The target is an interlayer binding energy of 0.233 J/m², within 0.010 J/m². There are 8 sheets that contain selenium to choose from. Candidates are calculated one by one, using PBE+D3(BJ) in GPAW 26.7.0. The layer spacing of every candidate is known from earlier calculations. Here they are.

| candidate | form | layer spacing (Å) |
|---|---|---|
| PtTeSe | turned 180°, Te over Te | 5.3218 |
| Ga2SeS | turned 180°, S over a hollow | 7.8061 |
| TaSeS | parallel, Se over S | 6.6576 |
| GaSbSe2S | turned 180°, Se over S | 9.8641 |
| GaTlTeSe | parallel, Te over a hollow | 8.2429 |
| Bi2Se3 | parallel, Se over Se | 10.5351 |
| MoTeSe | turned 180°, Se over Mo | 6.6036 |
| GeSe2 | turned 180°, Se over Se | 6.7371 |

Among sheets that contain selenium, a larger layer spacing mostly goes with a lower interlayer binding energy. Earlier results show this. We use it to pick the next candidate. Start with PtTeSe. The calculation gives 0.587 J/m². Too high. The next candidate needs a larger layer spacing. That is GaSbSe2S, at 9.8641 Å. Its result is 0.228 J/m². This is the crystal we were looking for.